Calculations with PBE+D3 in CP2K 2026.2 are performed on one candidate at a time to find which of 10 films that contain lithium has an ionisation energy of 4.135 eV, within 0.080 eV. The geometries used here had been obtained beforehand by relaxation with PBE. For each candidate, the band gap obtained in earlier calculations is given in the table below.

```
candidate	crystal structure	film	band gap (eV)
CsLiBr2(100)	P4/nmm	7.8 Å	4.009
NaLiAl2S4(11-20)	P3m1	9.6 Å	2.233
Li4SiGeS6(010)	Cm	17.7 Å	2.361
Cs2LiCl3(110)	Cmcm	8.4 Å	4.315
Na3Li3Sb2(11-20)	P3m1	12.7 Å	0.755
Li3P(11-20)	P6_3/mmc	8.5 Å	1.008
LiCuO(110)	I4/mmm	12.0 Å	1.520
LiMgH3(11-20)	R3c	9.9 Å	3.129
LiGaAsI(11-20)	R3m	12.4 Å	1.085
Li2O(111)	antifluorite	10.7 Å	3.310
```

Among films that contain lithium, a larger band gap has been found in earlier results to go mostly with a higher ionisation energy, and the selection was guided accordingly.

Calculation of LiMgH3(11-20) as the first candidate yields 5.587 eV. This result is too high, so a crystal with a smaller band gap is taken next: LiGaAsI(11-20), with a band gap of 1.085 eV. It gives 5.034 eV. The value is too high, and Na3Li3Sb2(11-20), having a smaller band gap of 0.755 eV, is therefore examined. It gives 3.556 eV. A linear estimate from the two most recent results suggests a band gap of roughly 0.884 eV. The closest candidate left is Li3P(11-20), at 1.008 eV, which yields 4.094 eV. The target of 4.135 eV is reached within the tolerance, and the search was completed after four runs with this crystal.